Finding the biaxial strain in the (010) plane at which GeSnTe2 (Pmn2_1) reaches a target mean nearest-neighbour distance

Question: at which biaxial strain in the (010) plane does the mean nearest-neighbour distance of GeSnTe2 (Pmn2_1) reach 2.9234 Å, within 0.0006 Å? Calculations with rVV10 in the unnamed code answer it. Runs are possible only at -2.25, -1.5, -0.75 and 0 %.

The first run, at 0 %, gives 2.9121 Å. The first run sits at an end of the available range, and its value is too low. This leaves settings on one side only. The next run uses -0.75 % and gives 2.9167 Å. The linear estimate from the last two runs is about -1.84 %. We run at -1.5 %, the closest available setting, and get 2.9206 Å. A straight line through the last two runs reaches the target near -2.04 %. The nearest available setting is -2.25 %, which gives 2.9237 Å. The value falls within the tolerance. No further run is needed.

This table collects the runs described above and keeps their original order.

```
strain (%),mean nearest-neighbour distance (Å)
0,2.9121
-0.75,2.9167
-1.5,2.9206
-2.25,2.9237
```